The volume per atom of TiN (rock salt) depends on the biaxial strain in the (110) plane. Which biaxial strain in the (110) plane gives 9.70 Å³, within 0.02 Å³? PBE calculations in VASP are used to find out. Runs are available only at -1.5, -0.75, 0, +0.75 and +1.5 %.

The first run is at -0.75 %. It gives 9.49 Å³. Current value: too low. It is known that stretching a crystal usually gives it more volume. That points to 0 %, which gives 9.59 Å³. A straight line through the two latest runs meets the target at about +0.82 %. At +0.75 %, the nearest setting, the run gives 9.69 Å³. That is close enough to 9.70 Å³. Search done after three runs.